Which of 11 crystals that contain carbon has a band gap of 3.1 eV, within 0.1 eV? The band gap is calculated with PBEsol+D3(BJ) in SIESTA, one candidate at a time. Known values of the mean nearest-neighbour distance, from previous calculations, for all candidates:

| candidate | structure | mean nearest-neighbour distance (Å) |
|---|---|---|
| GeSiC2 | P3m1 | 1.9089 |
| BaMgC2O6 | R-3m | 1.5333 |
| Si3SnC4 | P-43m | 1.9357 |
| LiC | Immm | 1.7198 |
| H4C5 | P2_1/c | 1.1534 |
| Mg3TeC | Pm-3m | 2.3972 |
| BaZnC2O6 | R-3m | 1.5353 |
| ZnCdC2O6 | R-3 | 1.4775 |
| MgCO3 | R-3c | 1.4563 |
| BaCdC2O6 | R-3m | 1.5588 |
| GeC | wurtzite | 1.9737 |

For crystals that contain carbon, earlier results link a larger mean nearest-neighbour distance to a smaller band gap in most cases. Candidates are chosen with this in mind. Run 1: LiC, with a band gap of 2.8 eV. The value is too low. The candidate BaCdC2O6 has a smaller mean nearest-neighbour distance, 1.5588 Å, and its result is 2.7 eV. Contrary to the rule of thumb, BaCdC2O6 lies further from the target. Factors other than the mean nearest-neighbour distance play a part. The search goes on. Since the value is below the target, the search moves to a smaller mean nearest-neighbour distance. MgCO3, at 1.4563 Å, yields 4.9 eV. A straight line through the last two results puts the target at a mean nearest-neighbour distance of about 1.5402 Å. Of the remaining candidates, BaZnC2O6 comes nearest (1.5353 Å) and gives 3.0 eV. This crystal is the one sought, and the search stops after four runs.